## Search for the biaxial strain in the (0001) plane that gives GaBPN (P-6m2) the wanted volume per atom

Using Quantum ESPRESSO 7.5 with PBE+D3(BJ), a series of runs for GaBPN (P-6m2) was made to locate the biaxial strain in the (0001) plane that gives a volume per atom of 14.19 Å³ to within 0.07 Å³. Only the settings -2.4, -1.2, 0, +1.2 and +2.4 % were accessible in the calculations.

At 0 %, the initial value is 14.90 Å³. Because stretching a crystal usually gives it more volume, a result that is too high points to -1.2 % as the next setting. That run gives 14.54 Å³. A linear estimate from the last two points puts the target near -2.4 %, so the next run is at -2.4 %, the closest available setting. It yields 14.18 Å³. The result meets the target of 14.19 Å³ within the tolerance, which ends the search.